# Tuning the volume per atom of SrTi2PbO6 (I-42m) by pressure

For SrTi2PbO6 (I-42m), we look for the pressure that gives a volume per atom of 11.504 Å³ within 0.050 Å³. The volume per atom is calculated with MACE-MPA-0, using MACE 0.3.16. Only the following settings can be used in a run: 0, 4, 8, 12 and 16 GPa.

We start at 0 GPa. The result is 12.414 Å³. At this point the result is too high. It is known that pressure lowers the volume per atom. Applying this, the next setting is 4 GPa, and the run gives 12.146 Å³. A linear estimate from the last two runs puts the target near 13.6 GPa. We use the closest available setting, 12 GPa. It gives 11.685 Å³. A straight line through the last two runs reaches the target at about 15.1 GPa. The nearest available setting is 16 GPa, and it gives 11.485 Å³. No further runs are needed, because this value is within the tolerance. In total, the search took four runs.